Locating a target work function for NbB (Cmcm) by scanning the thickness of a film with (001) faces

At which thickness of a film with (001) faces does NbB (Cmcm) attain a work function of 3.504 eV, within 0.010 eV? vdW-DF-C09 calculations in SIESTA address this. The structures used here come from relaxations with PBEsol. Within this study, simulations are restricted to 4.7, 6.3, 7.9 and 9.5 Å.

The first run, at 4.7 Å, gives 3.630 eV.

Starting from the outermost setting produced a result that was too high. This leaves one side of the range, and 6.3 Å is tried next, giving 3.508 eV. Agreement with the target of 3.504 eV is within the tolerance, which concludes the search after two runs.